Determination of the thickness of a film with (11-20) faces that yields a target mean nearest-neighbour distance in TaAl (WC type)

At which thickness of a film with (11-20) faces does the mean nearest-neighbour distance of TaAl (WC type) attain 2.7259 Å, within a tolerance of 0.0030 Å? This question is addressed by PBE calculations in GPAW. The available runs are restricted to settings of 4.4, 5.9, 7.3 and 8.8 Å.

An initial calculation at 5.9 Å yields 2.7527 Å.
The value lies above the target. To establish the direction of change, a second run at 7.3 Å is made, giving 2.7751 Å.
The direction proved wrong. A run at 4.4 Å, on the opposite side, gives 2.7259 Å.
The result agrees with the target of 2.7259 Å within the tolerance, which concludes the search.